Search over the pressure for a target lattice parameter a of Rb2WCl6 (Fm-3m)

Using MACE-MPA-0 in MACE 0.3.16, we searched for the pressure at which the lattice parameter a of Rb2WCl6 (Fm-3m) came to 9.993 Å, within 0.020 Å. Runs were possible only at the settings 0, 0.5, 1, 1.5 and 2 GPa, so the calculations were limited to these values.

I started at 0 GPa, which gave 10.304 Å. At this point the value was too high. From physics, pressure usually shortens the lattice parameters. Following this, 1 GPa was run next and gave 10.074 Å. The last two runs, joined by a straight line, pointed to about 1.35 GPa. Since the nearest available setting was 1.5 GPa, the run was made there. It gave 9.983 Å. The result was within the tolerance, and the search ended here after three runs.